**Screening crystals that contain aluminium for a target minimum optical phonon frequency**

Target: a minimum optical phonon frequency of 76.75 cm⁻¹, within 8.00 cm⁻¹. Candidates: 12 crystals that contain aluminium. Method: PBE+D3(BJ) in Quantum ESPRESSO, one candidate at a time.

For all candidates, the mean atomic mass is known in advance:

```
candidate,mean atomic mass (u)
AlClO (Pmmn),26.14
LiAlO2 (R-3m),16.48
Al2PN (R3m),24.74
Al4TeSe2S (P3m1),53.19
AlInO3 (R3m),37.96
Al2TeSe (R3m),65.13
Al2Se2BrCl (Pmm2),54.54
MgAl2Se2S2 (R-3m),42.90
LiAlTe2 (R-3m),72.28
AlPS4 (I222),31.03
AlHO2 (Cmc2_1),15.00
Al4SeS3 (P3m1),35.38
```

The search relies on a rule for crystals that contain aluminium. From earlier results, those with a higher mean atomic mass mostly show a lower minimum optical phonon frequency.

Candidate 1 is AlClO, with a result of 120.83 cm⁻¹. Above the target, so we move to a higher mean atomic mass. Al4SeS3 has 35.38 u and gives 25.86 cm⁻¹. The last two results give a linear estimate: a mean atomic mass of about 30.43 u. Of the candidates left, AlPS4 is closest, at 31.03 u. It gives 76.12 cm⁻¹. This is the crystal the search looked for.